### Finding the strain along [010] under uniaxial stress that gives ReMoO6 (Pmm2) the wanted density

This page tracks a search: what strain along [010] under uniaxial stress brings the density of ReMoO6 (Pmm2) to 5.81 g/cm³, to within 0.01 g/cm³? The calculations use PBEsol in VASP 6.6.1. We can run the calculations only at -4.5, -3, -1.5 and 0 %.

We begin with -4.5 %, which gives 5.94 g/cm³.

The current value is too high. Physics tells us that stretching a crystal usually lowers its density. On that basis we pick -1.5 % next and get 5.87 g/cm³.

Fitting a straight line to the last two runs puts the target near +1.1 %. We take 0 %, the closest setting, which yields 5.81 g/cm³.

That is within the tolerance, so no further runs are needed.